## Identification of a crystal with a specified effective electron mass among crystals that contain gallium

The search concerns which of 13 crystals that contain gallium has an effective electron mass of 0.322 mₑ to within 0.010 mₑ. Candidates are evaluated one by one using TASK in VASP. All calculations were carried out on structures previously relaxed with HSE06. The band gap of each candidate, as known from earlier calculations, is listed in the following table.

| candidate | structure | band gap (eV) |
|---|---|---|
| SrAlGaSe4 | P4/nbm | 2.9 |
| GaBN2 | R3m | 3.9 |
| ZnGa2SiAs4 | I-42m | 1.7 |
| ZnAlGaSiAs4 | I-4 | 2.2 |
| AlGaTeS2 | Imm2 | 3.0 |
| LuGaO3 | R-3c | 5.8 |
| LiGaO2 | R-3m | 5.1 |
| GaAs | wurtzite | 1.5 |
| LaGaO3 | R-3c | 5.5 |
| GaCuS2 | R-3m | 1.3 |
| Ga2BAs2P | Imm2 | 0.9 |
| KGaO2 | R-3m | 5.4 |
| GaAsO3 | R3m | 4.3 |

In previous results for crystals that contain gallium, the band gap and the effective electron mass tend to rise together, so a larger band gap is taken to indicate a larger effective electron mass when candidates are selected.

Calculation of the first candidate, Ga2BAs2P, gives 0.292 mₑ.

As the result is too low, GaCuS2 is calculated next, its band gap of 1.3 eV being larger. It yields 0.324 mₑ.

This crystal is therefore the one sought, and the search was ended after two runs.